We seek the biaxial strain in the (001) plane that brings the density of MgO (rock salt) to 3.38 g/cm³. The tolerance is 0.01 g/cm³. Calculations use PBE in Quantum ESPRESSO. Calculations are available only at -1.2, 0, +1.2 and +2.4 %.

The search begins at 0 %, with a result of 3.49 g/cm³.

The current result is too high. It is known that stretching a crystal usually lowers its density. The search therefore moves to +2.4 %, which gives 3.38 g/cm³. This is within the tolerance of the target, so the search stops.